### Minimum direct gap of SiO2 (P3_121) as a function of biaxial strain in the (0001) plane

We want to know the biaxial strain in the (0001) plane at which SiO2 (P3_121) has a minimum direct gap of 5.975 eV, to within 0.004 eV. The runs below were done with PBE+D3 in ABINIT 10.8.3. The atomic positions and cell shapes were taken from a prior relaxation with PBE. Results can be looked up for the settings -2.4, -1.6, -0.8 and 0 %, but not for any intermediate setting.

A first calculation at 0 % yields 5.947 eV. With the first run at the edge of the range and its value too low, there is just one direction left. We continue with -1.6 % and obtain 6.003 eV. A straight line through the two latest points meets the target at roughly -0.80 %, so the next run is at the nearest available setting, -0.8 %. It yields 5.977 eV. Since this is within the tolerance, the search is complete.